This section finds, by PBE calculations in CP2K, the pressure at which the volume per atom of TiAlW (P-6m2) comes within 0.03 Å³ of 15.73 Å³. Calculations are available only at 0, 2.5, 5 and 7.5 GPa.

Starting at 0 GPa, the value obtained is 15.99 Å³.

The result is too high. The next setting, 2.5 GPa, was taken on the side indicated by the fact that pressure lowers the volume per atom. It gave 15.75 Å³. This meets the target within the tolerance. No further runs were made.